### A wanted defect formation energy among point defects in crystals that contain nitrogen

Here, 13 point defects in crystals that contain nitrogen are candidates. One of them should have a defect formation energy of 2.65 eV, within 0.30 eV. The candidates are calculated one by one with PBE, using the unnamed code. Earlier calculations give the following values of outward shift of the neighbours for the candidates.

| candidate | crystal structure | defect | mean outward shift of neighbours (Å) |
|---|---|---|---|
| Sc4In3N7 | C2/m | Sc-on-In antisite (site 2 of 2), cell of 28 atoms | -0.1 |
| LaSc3N4 | Cmmm | Sc vacancy (site 2 of 2), cell of 31 atoms | 0.2 |
| ZrTi2N3 | I4/mmm | N vacancy (next to 5 Ti and 1 Zr), cell of 29 atoms | 0.1 |
| MoN | P6_3mc | N vacancy (site 2 of 2), cell of 31 atoms | 0.0 |
| HfTi2N3 | P2/m | N vacancy (site 3 of 4), cell of 23 atoms | 0.1 |
| AlGaIn2N4 | Pm | Al vacancy, cell of 31 atoms | 0.3 |
| BN | zinc blende | N vacancy, cell of 31 atoms | 0.1 |
| Mg2SiSnN4 | I-4 | Sn-on-Si antisite, cell of 40 atoms | 0.3 |
| Y2Sc3N5 | I4/mmm | Sc vacancy (site 2 of 2), cell of 49 atoms | 0.2 |
| SiGeN2O | Cm | Ge vacancy, −1.5% biaxial strain in the (001) plane, cell of 34 atoms | 0.1 |
| AlIn2N3 | P3m1 | N vacancy (site 2 of 6), cell of 47 atoms | 0.1 |
| Zr5C2N3 | R-3m | C-on-N antisite (site 2 of 2), cell of 40 atoms | 0.0 |
| In2PN | P-4m2 | P vacancy, cell of 31 atoms | -0.2 |

For point defects in crystals that contain nitrogen, earlier results indicate that outward shift of the neighbours and defect formation energy mostly rise together. The candidates are chosen with this in mind. The first candidate is the Sc vacancy in LaSc3N4. Its defect formation energy comes out as 9.18 eV. The value is too high. The next candidate, the N vacancy in MoN, has a smaller outward shift of the neighbours (0.0 Å). For it, 1.70 eV is obtained. Too low a value is found. Next comes the N vacancy in ZrTi2N3, whose outward shift of the neighbours is larger, at 0.1 Å. The result is 2.64 eV. The target of 2.65 eV is met by this crystal. The search stops here.